Question for this entry: at which strain along [1-100] under uniaxial stress does the volume per atom of GaN (wurtzite) come to 11.59 Å³ (within 0.01 Å³)? I answer it with Stillinger-Weber runs in LAMMPS. The settings open to me are -2, -1, 0, +1 and +2 %, and nothing else.

Run 1 at 0 %: 11.48 Å³. The current value is too low, and stretching a crystal usually gives it more volume. That points me to +1 %, which came out at 11.54 Å³. The linear estimate from the last two runs is about +1.8 %. I used +2 %, the closest setting, and got 11.59 Å³. This is within tolerance, so the search ends after three runs.